## Screening of crystals of space group Pna2_1 for a given lattice parameter c

From a set of 14 crystals of space group Pna2_1, a crystal with a lattice parameter c of 4.7152 Å, within 0.0600 Å, is to be found. For this, PET-OMAD-S calculations in UPET are carried out on one candidate after another. The table below gives the known mean atomic mass of every candidate.

| candidate | mean atomic mass (u) |
|---|---|
| MgSiAs2 | 50.6 |
| GaInN2 | 53.1 |
| ZnSnN2 | 53.0 |
| SiO2 | 20.0 |
| InAlN2 | 42.5 |
| MgGeN2 | 31.2 |
| ZnSiN2 | 30.4 |
| MgSiP2 | 28.6 |
| NaGaO2 | 31.2 |
| MgSiSb2 | 74.0 |
| BeSiN2 | 16.3 |
| ZnGeN2 | 41.5 |
| MgSiN2 | 20.1 |
| LiGaS2 | 35.2 |

For crystals of space group Pna2_1, the lattice parameter c is mostly larger where the mean atomic mass is higher, according to earlier results. This relation informs the selection.

The first crystal taken up is MgSiSb2, and its lattice parameter c is found to be 7.1784 Å.

To bring the result down, a candidate with a lower mean atomic mass is needed. The next calculation is for SiO2, with a mean atomic mass of 20.0 u, and gives 5.0468 Å.

Since the value exceeds the target, the next candidate should have a lower mean atomic mass. The calculation for BeSiN2, whose mean atomic mass is 16.3 u, gives 4.6740 Å.

This lies within the tolerance, and the crystal is accordingly the one being looked for.